Which of 11 crystals of space group C2/m that contain bismuth has a shear modulus of 15.0 GPa, within 0.8 GPa? The shear modulus is calculated for one candidate at a time, with SevenNet-0 in SevenNet. Below is the mean nearest-neighbour distance of each candidate, taken from earlier calculations.

```
candidate      mean nearest-neighbour distance (Å)
Li3Al2Bi2                                   2.7872
Y4NbBi2SbS14                                2.6187
Bi4PIO4                                     2.4649
SrYbMg4Bi4                                  3.0358
Ba2SrCaCu4Bi4                               2.9674
Sc6InBiN8                                   2.2367
CaYbMg4Bi4                                  3.0248
In2Pd3Bi2                                   2.7999
Bi4SbIO4                                    2.5072
In2Co3Bi2                                   2.6336
BaYbMg4Bi4                                  3.0436
```

Earlier results for crystals of space group C2/m that contain bismuth show a trend. Those with a larger mean nearest-neighbour distance mostly have a lower shear modulus. This guides the choice.

The first candidate is SrYbMg4Bi4. Its shear modulus comes out at 9.6 GPa. That is too low. So a crystal with a smaller mean nearest-neighbour distance comes next: Ba2SrCaCu4Bi4, whose mean nearest-neighbour distance is 2.9674 Å. It gives 14.3 GPa. That is close enough to 15.0 GPa. The search ends after two runs.